### Identifying a crystal of specified ionisation energy among films with (100) faces

The question addressed is which of 14 films with (100) faces reaches an ionisation energy of 7.473 eV, within 0.100 eV. The ionisation energy is obtained candidate by candidate from LDA calculations in VASP. The crystal structures used in these calculations had previously been relaxed with PBE.

Values of the band gap from earlier calculations are listed below for all candidates.

| candidate | crystal structure | film | band gap (eV) |
|---|---|---|---|
| TiO2(100) | P4_2/mnm | 4.6 Å | 3.09 |
| AlGaO3(100) | C2/m | 6.0 Å | 2.97 |
| YScAlN3(100) | C2/m | 9.6 Å | 0.85 |
| Si5Ge(100) | Imm2 | 3.9 Å, H-capped | 1.99 |
| SiGe2Pb(100) | Pmn2_1 | 4.2 Å | 0.40 |
| AlB2N3(100) | Imm2 | 5.5 Å | 2.54 |
| ZrHfO4(100) | Cmmm | 10.3 Å | 2.46 |
| MgZnO2(100) | Pmn2_1 | 9.9 Å | 2.02 |
| SnPb4S5(100) | I4/mmm | 8.5 Å | 1.08 |
| BaClF(100) | P4/nmm | 11.1 Å | 4.90 |
| HfO2(100) | Pca2_1 | 10.5 Å | 3.94 |
| AlIn2As3(100) | I-4m2 | 4.3 Å | 1.45 |
| Na4ZrCO6(100) | C2 | 4.7 Å | 2.54 |
| Sr2ZrTiO6(100) | I4/m | 11.4 Å | 2.83 |

For films with (100) faces, earlier results indicate that the ionisation energy is mostly higher where the band gap is larger. This trend is used to choose the next candidate.

The first candidate is YScAlN3(100), with a calculated ionisation energy of 3.508 eV. As the result falls short of the target, the next candidate should have a larger band gap. HfO2(100), at 3.94 eV, is chosen and yields 7.403 eV. This crystal therefore meets the target of 7.473 eV, and the search concludes after two runs.